Among 14 gallium vacancies, which has a defect formation energy of 2.9 eV, within 0.3 eV? To find out, we calculated the defect formation energy of one candidate at a time with MACE-MPA-0+D3(BJ) in MACE. Earlier calculations give the maximum shift of a host atom of every candidate. These values are collected in the table below.

```
candidate,crystal structure,defect,max. shift of a host atom (Å)
Ga4InSb5,R3m,"Ga vacancy (site 4 of 4), cell of 29 atoms",1.989
GaAs,zinc blende,"Ga vacancy, cell of 31 atoms",0.285
Ga4TeSe2S,P3m1,"Ga vacancy (site 2 of 4), cell of 31 atoms",1.727
GaInP2,Cm,"Ga vacancy (site 1 of 3), cell of 35 atoms",0.150
Al2GaInN4,Pmm2,"Ga vacancy, cell of 31 atoms",0.199
GaInO3,R-3,"Ga vacancy, cell of 39 atoms",0.193
ScAlGaInO6,R3,"Ga vacancy, cell of 39 atoms",0.237
AlGaSbAs,R3m,"Ga vacancy, +0.8% biaxial strain in the (0001) plane, cell of 27 atoms",0.358
GaInTe2,P-6m2,"Ga vacancy, cell of 31 atoms",1.159
GaInS2,R3m,"Ga vacancy, cell of 27 atoms",1.304
GaAlN2,Pm,"Ga vacancy (site 4 of 4), cell of 31 atoms",0.184
Al2Ga3InN6,P3m1,"Ga vacancy (site 2 of 3), cell of 35 atoms",0.291
Al2GaN3,Cm,"Ga vacancy (site 1 of 2), cell of 35 atoms",0.168
Al2Ga3AsP4,Imm2,"Ga vacancy (next to 2 As and 2 P), cell of 29 atoms",0.479
```

Earlier results for gallium vacancies show that those with a larger maximum shift of a host atom mostly have a lower defect formation energy. We use this to guide the choice of candidates.

The first candidate is the Ga vacancy in GaInS2, whose defect formation energy comes out as 2.3 eV. Too low a value calls for a smaller maximum shift of a host atom. The next candidate is the Ga vacancy in Al2Ga3AsP4, at 0.479 Å, and it gives 2.8 eV. With this result, the crystal is identified after two runs.